This entry records a search for the pressure at which RbCl (rock salt) attains a band gap of 6.5 eV to within 0.1 eV, using HSE06@PBE in GPAW 26.7.0. Structural relaxation was done separately, with r2SCAN, prior to the calculations reported here. For this question the available runs cover 0, 1.5, 3, 4.5 and 6 GPa only.

The opening run is made at 6 GPa and comes out at 7.0 eV. Too high at the extreme setting, so the next run moves inward. At 4.5 GPa the result is 6.8 eV. That moved toward the target without reaching it. Going further, to 1.5 GPa, gives 6.5 eV. This meets the target of 6.5 eV within the tolerance, and the search is complete.